The volume per atom of CdGeP2 (I-42d) should come to 21.912 Å³ (tolerance 0.040 Å³). The biaxial strain in the (110) plane is varied, and each setting is calculated with HSE06 in the unnamed code. The available settings are -3, -2, -1 and 0 %, and no others can be run.

First run at -3 %: 21.650 Å³. Stretching a crystal usually gives it more volume. With the value too low, that points to -2 % as the next setting. Result: 21.920 Å³. This meets the target of 21.912 Å³. Search ends. An interpolated estimate for exactly 21.912 Å³ is about -2.03 %.